Finding the biaxial strain in the (10-10) plane that gives In2CuAuSn4 (P-3m1) a chosen density

Goal: find the biaxial strain in the (10-10) plane at which the density of In2CuAuSn4 (P-3m1) equals 8.067 g/cm³ to within 0.009 g/cm³. Method: r2SCAN calculations in VASP 6.6.1. The available settings are -2.4, -1.6, -0.8 and 0 %. Values between them cannot be run.

The first run, at 0 %, gives 8.010 g/cm³. The next run uses -1.6 % and gives 8.127 g/cm³. This choice follows from two facts: the value so far is too low, and stretching a crystal usually lowers its density. A straight line through the last two runs reaches the target at about -0.78 %. The nearest available setting is -0.8 %, and it gives 8.069 g/cm³. No further runs are needed, because this value is within the tolerance. In total, the search took three runs.